The question is which of 14 crystals of two elements has a heat capacity at 300 K of 24.44 J/(K·mol of atoms), within 0.40 J/(K·mol of atoms). The heat capacity at 300 K is calculated for one candidate at a time with PBEsol in VASP 6.6.1. From earlier calculations, the mean nearest-neighbour distances of the candidates are as follows.

| candidate | structure | mean nearest-neighbour distance (Å) |
|---|---|---|
| BP | wurtzite | 1.95 |
| BaGe2 | CdI2 type | 2.82 |
| Li3Al2 | R-3m | 2.71 |
| NbN | WC type | 2.22 |
| LiF | rock salt | 2.00 |
| TiAl | P4/mmm | 2.80 |
| Ba2Hg | I4/mmm | 3.50 |
| BeS | zinc blende | 2.10 |
| VB2 | P6/mmm | 1.91 |
| CaLa | P4/mmm | 3.62 |
| BePd | CsCl type | 2.42 |
| AlRu | P2_13 | 2.45 |
| BaPd2 | cubic Laves | 2.95 |
| CaPd5 | P6/mmm | 2.71 |

Guiding the choice is a trend seen in earlier results for crystals of two elements, where a larger mean nearest-neighbour distance mostly goes with a higher heat capacity at 300 K.

1. The first candidate is NbN, with a heat capacity at 300 K of 18.32 J/(K·mol of atoms).
2. With the result too low, BaPd2 is chosen for its larger mean nearest-neighbour distance of 2.95 Å. It yields 25.13 J/(K·mol of atoms).
3. Linear estimation from the last two results suggests a mean nearest-neighbour distance of about 2.88 Å. With 2.82 Å, BaGe2 is the nearest candidate left. It yields 24.61 J/(K·mol of atoms).

Its value matches the target of 24.44 J/(K·mol of atoms) within the tolerance, so the search ends here.